Which of the 12 films with (11-20) faces that contain sulfur has a surface energy of 0.49 J/m²? A result within 0.04 J/m² is accepted, and the surface energy is obtained for each candidate separately from PET-MAD-S 1.6 calculations in UPET.

Earlier calculations provide the mean nearest-neighbour distance for every candidate, as given in the following table.

| candidate | crystal structure | film | mean nearest-neighbour distance (Å) |
|---|---|---|---|
| MgZn2CdS4(11-20) | P3m1 | 3.9 Å | 2.29 |
| Zn2SeS(11-20) | R3m | 5.9 Å | 2.31 |
| Al2CS(11-20) | R3m | 10.4 Å | 2.00 |
| Zn2BeS3(11-20) | P3m1 | 3.7 Å | 2.13 |
| CdHg2Te2S(11-20) | P3m1 | 4.5 Å | 2.62 |
| Zn3BeSeS3(11-20) | R3m | 3.8 Å | 2.18 |
| CdZnS2(11-20) | P3m1 | 4.0 Å | 2.30 |
| Y4CdAs4S(11-20) | R3m | 4.5 Å | 2.73 |
| Pb4SeS3(11-20) | R-3m | 8.4 Å | 2.75 |
| Zr2S(11-20) | CdI2 type | 3.5 Å | 2.56 |
| Pb5Te2Se2S(11-20) | R3m | 4.4 Å | 2.84 |
| Cd2HgSeS2(11-20) | P3m1 | 8.5 Å | 2.50 |

Earlier results for films with (11-20) faces that contain sulfur show a tendency for a larger mean nearest-neighbour distance to go with a lower surface energy, and this tendency guides the search. The first candidate chosen is Pb4SeS3(11-20). Its surface energy is calculated as 0.28 J/m². Since the result falls short of the target, the next candidate should have a smaller mean nearest-neighbour distance. CdHg2Te2S(11-20) is chosen (2.62 Å), and 0.17 J/m² is obtained. Against expectation, CdHg2Te2S(11-20) has taken the search further from the target. Thus the mean nearest-neighbour distance alone does not decide the outcome, and further candidates must be tried. A value below the target calls for a crystal with a smaller mean nearest-neighbour distance. The choice falls on Cd2HgSeS2(11-20) (2.50 Å), which yields 0.33 J/m². Drawing a straight line through the two most recent results places the target near a mean nearest-neighbour distance of 2.38 Å. The candidate closest to this is Zn2SeS(11-20) (2.31 Å), which yields 0.51 J/m². The crystal sought has thus been found, after four runs.